The task is to identify, among 12 crystals that contain selenium, a crystal whose minimum direct gap equals 0.931 eV within 0.100 eV. Calculations are performed with HSE06+D3(BJ) in VASP for one candidate at a time. As a preliminary step, the crystal structures had been relaxed with PBE, and these structures were then used unchanged.

To guide the search, we use the mean atomic mass, which is known for each candidate and is shown below.

```
candidate,structure,mean atomic mass (u)
Bi3SbTe5Se,Cm,146.6
BaHgPbSe3,P-6,130.3
SiSe2,I-42d,62.0
ZnCdTeSe,R3m,96.1
Cd5PbSe6,P3m1,103.6
Zn2CdSe3,P3m1,80.0
MgSe,rock salt,51.6
Mg6Se5S,P3m1,47.7
Mg3ZnSe4,P-43m,56.8
CdSe,wurtzite,95.7
SrSe,rock salt,83.3
Zn3HgTe2Se2,P3m1,101.2
```

Since earlier results for crystals that contain selenium show a smaller minimum direct gap mostly accompanying a higher mean atomic mass, this relation serves as a guide in the search. As the first candidate we take SrSe. Its minimum direct gap comes out at 3.771 eV. Because the last result is too high, we move to Bi3SbTe5Se, whose mean atomic mass of 146.6 u is higher. The calculation yields 0.896 eV. That agrees with the target of 0.931 eV closely enough, so this is the crystal in question, and the search stops.